### Finding the share of O replaced by Se at which Cu2O (Pn-3m) reaches a chosen volume per atom

For Cu2O (Pn-3m), the question is what share of O replaced by Se gives a volume per atom of 12.5 Å³, within 0.5 Å³. Runs at different settings were calculated in MACE 0.3.16 with MACE-MPA-0+D3(BJ). It should be kept in mind that runs are possible only at 0, 25, 50, 75 and 100 %.

A first run is made at 25 %, and it gives 15.0 Å³. So far the value is too high, and one run cannot tell which way to go. The second run, at 50 %, gives 17.0 Å³.

The result is further from the target than before. The next run is therefore at 0 %, on the other side, and gives 12.8 Å³. This meets the target of 12.5 Å³ within the tolerance, and the search ends.